**Finding the biaxial strain in the (0001) plane that gives ZrSiC2 (P3m1) its target strain normal to the plane**

Task for ZrSiC2 (P3m1): tune the biaxial strain in the (0001) plane until the strain normal to the plane hits 0.375 %, within 0.080 %. All runs use r2SCAN in the unnamed plane-wave code. We can run the calculations only at -1.6, -0.8, +0.8 and +1.6 %.

We start at +1.6 % and get -0.796 %. The value so far is too low. Since a crystal that is stretched in a plane usually gets thinner across it, the next run moves to -0.8 %, which gives 0.392 %. That lies close enough to 0.375 %, and the search ends after two runs. We interpolate between runs and find that exactly 0.375 % corresponds to about -0.766 %.